### A search among crystals that contain molybdenum for a given formation energy

We search 9 crystals that contain molybdenum for a formation energy of −0.5523 eV/atom. The tolerance is 0.0300 eV/atom. Candidates are calculated one after the other with PBEsol in the unnamed code.

Known values of volume per atom from earlier calculations:

| candidate | volume per atom (Å³) |
|---|---|
| Mo6As5P (P-62m) | 15.52 |
| MoPb2 (I4/mmm) | 21.51 |
| Ti3CrMoN5 (I4mm) | 9.25 |
| MoN (WC type) | 9.90 |
| HfTaMoC3 (Imm2) | 11.03 |
| WMoSi (R3m) | 14.78 |
| CoCu2Mo (P4mm) | 12.04 |
| TaMoAs4 (P2/m) | 17.10 |
| Ta3Mo (Cmcm) | 16.99 |

Among crystals that contain molybdenum, those with a larger volume per atom mostly have a higher formation energy, according to earlier results. The search uses this trend.

First, MoPb2: the formation energy is 0.5967 eV/atom.

Too high, so a crystal with a smaller volume per atom is tried: CoCu2Mo, at 12.04 Å³, which gives 0.1425 eV/atom.

This is too high, so a crystal with a smaller volume per atom is next: Ti3CrMoN5, with 9.25 Å³. It gives −1.3189 eV/atom.

A straight line through the last two results puts the target at a volume per atom of about 10.71 Å³. Of the remaining candidates, HfTaMoC3 comes nearest, at 11.03 Å³. It gives −0.5549 eV/atom.

This crystal is the one sought, and the search stops.